Which of 12 crystals that contain selenium attains a minimum direct gap of 2.071 eV, within a tolerance of 0.070 eV? Candidates are calculated in turn, at the PBE level in GPAW 26.7.0. All structures had been relaxed beforehand at the PBEsol level.

The candidates, together with their mean atomic mass, already known, are set out below.

| candidate | structure | mean atomic mass (u) |
|---|---|---|
| CuAsSe2 | R3m | 74 |
| Mg4TeSe3 | Cm | 58 |
| Ge3SnTe2Se2 | Cm | 94 |
| InAgSeS | Cc | 83 |
| Mg3SeS2 | P3m1 | 36 |
| BeCd3Se2S2 | P3m1 | 71 |
| Y3CuTeSeS3 | P-6 | 70 |
| CaY2Se4 | spinel | 76 |
| Hf2Se3S | C2 | 104 |
| Pb2TeSe | P-4m2 | 155 |
| Zn2CdSe3 | P6_3mc | 80 |
| ZnIn2Te2Se2 | C2 | 101 |

Earlier results for crystals that contain selenium show that those with a higher mean atomic mass mostly have a smaller minimum direct gap, and this guides the choice of candidate.

The calculation for ZnIn2Te2Se2, the first candidate, yields 0.686 eV.

The value lies below the target, and Mg4TeSe3, whose mean atomic mass of 58 u is lower, is tried next. The result is 2.084 eV.

This is the crystal that was sought, and the search ends after two runs.